At which biaxial strain in the (001) plane does the band gap of GaN (zinc blende) reach 1.58 eV, within 0.01 eV? I answer this question with LDA calculations in FLEUR. The geometries were fixed in advance by a relaxation with PBE, and these calculations used them as they were. The settings at which I am able to carry out runs are -0.75, 0, +0.75 and +1.5 %.

I begin at 0 %, which gives 1.56 eV.

Since the result lies below the target and one run says nothing about the direction, I add a run at -0.75 %, which gives 1.58 eV.

With this I have reached 1.58 eV within the tolerance, after two runs in all.